Which of 14 crystals that contain oxygen has a density of 6.595 g/cm³, within 0.300 g/cm³? We calculate the density for one candidate at a time with LDA in SIESTA 5.4.2. Candidates and their known mean atomic mass:

```
candidate                  mean atomic mass (u)
SnSiO4 (P321)                             35.13
BaNbO3 (cubic perovskite)                 55.65
WMoO6 (I4/mmm)                            46.97
TaMoO4 (P2_1/c)                           56.82
AgBiO2 (C2/m)                             87.21
SiO2 (Pbcn)                               20.03
ScAgO3 (P6_3cm)                           40.16
HfTa2O6 (I4/mmm)                          70.71
BeGa2O4 (P2_1/m)                          30.35
BeSO4 (F-43m)                             17.51
LiTaO2 (P6_3/mmc)                         54.97
HfTaO4 (P2_1/c)                           70.57
MgCdGe2O6 (R3)                            37.80
InCuO2 (R3m)                              52.59
```

The choice follows a trend seen in earlier results for crystals that contain oxygen. When the mean atomic mass is higher, the density is mostly higher too. The first candidate is BaNbO3. Its density comes out as 6.944 g/cm³. This is too high. So a crystal with a lower mean atomic mass is next: InCuO2, with 52.59 u. It gives 6.678 g/cm³. This is the one that was looked for. The search stops after two runs.